The question was which of 16 crystals of space group Cmcm had a maximum zone-centre phonon frequency without LO shift of 204.6 cm⁻¹, within 30.0 cm⁻¹. The maximum zone-centre phonon frequency without LO shift was calculated for one candidate at a time with MACE-MPA-0 in MACE 0.3.16.

Below, each candidate is listed with its volume per atom, taken from earlier calculations.

```
candidate  volume per atom (Å³)
SrCuSO                    19.31
Li2AgAs                   18.10
MgVO3                     14.60
CeGdCuO4                  13.21
Li2AgBi                   21.71
NaCu2Br3                  27.33
CaCoSO                    16.25
Y3ReO8                    12.65
MoSiGe                    14.47
Y3NbO7                    13.61
Li4SiO4                    9.47
Mo3B                      13.12
SrCoSO                    17.73
Li2AgSb                   20.62
MgHf2O5                   13.57
RbHgSe                    37.01
```

For crystals of space group Cmcm, earlier results indicated that the maximum zone-centre phonon frequency without LO shift was mostly lower where the volume per atom was larger. This rule guided the search.

1. The first candidate was CaCoSO, whose maximum zone-centre phonon frequency without LO shift came out as 337.5 cm⁻¹.
2. To bring the value down, SrCuSO was calculated next, its volume per atom being 19.31 Å³ and thus larger. The result was 479.0 cm⁻¹.
3. SrCuSO went against the expected trend, moving away from the target, which showed that more than the volume per atom mattered. Since the value exceeded the target, the next candidate was NaCu2Br3, with a larger volume per atom of 27.33 Å³. Its result was 196.3 cm⁻¹.

The crystal therefore met the requirement, and the search stopped here.